The target is a density of states near the Fermi level of 0.852 states/eV per atom, within 0.020 states/eV per atom. The candidates are 14 crystals with the rock-salt structure. Each run uses PBE+D3(BJ) in VASP on one candidate. Earlier calculations give the mean nearest-neighbour distance for every candidate. They are listed below.

```
candidate  mean nearest-neighbour distance (Å)
GaAs                                      2.66
HgS                                       2.75
BiI                                       3.32
InAs                                      2.84
AuSe                                      2.71
CuO                                       2.10
GaSe                                      2.73
BeTe                                      2.64
BiSe                                      3.04
InN                                       2.33
BiTe                                      3.20
SbTe                                      3.12
PtTe                                      2.76
LuS                                       2.66
```

Among crystals with the rock-salt structure, a larger mean nearest-neighbour distance mostly goes with a higher density of states near the Fermi level. The search uses this to pick candidates.

1. A first calculation for CuO yields a density of states near the Fermi level of 0.737 states/eV per atom.
2. Too low a value calls for a larger mean nearest-neighbour distance. The next candidate is InN, at 2.33 Å. The result is 0.011 states/eV per atom.
3. The result for InN departs from the expected trend. The mean nearest-neighbour distance does not account for everything. Further candidates follow. Since the value is too low, a crystal with a larger mean nearest-neighbour distance comes next. That is BiI, at 3.32 Å, and it yields 0.840 states/eV per atom.

At 0.840 states/eV per atom, BiI is within the tolerance. The search stops here.